Using VASP 6.6.1 with r2SCAN+D4, we vary the biaxial strain in the (001) plane for CsKH2F4 (I422) until its in-plane stress comes to -0.3 GPa, within 0.1 GPa. Runs are possible only at -1.5, -0.75, +0.75 and +1.5 %, so the answer is limited to these settings.

Starting from +0.75 %, the calculation returns 0.4 GPa.

The value so far is too high. Since more stretching needs more tensile stress, the next run moves to -0.75 %. It gives -0.3 GPa. That meets the target of -0.3 GPa within the tolerance. The search ends after two runs.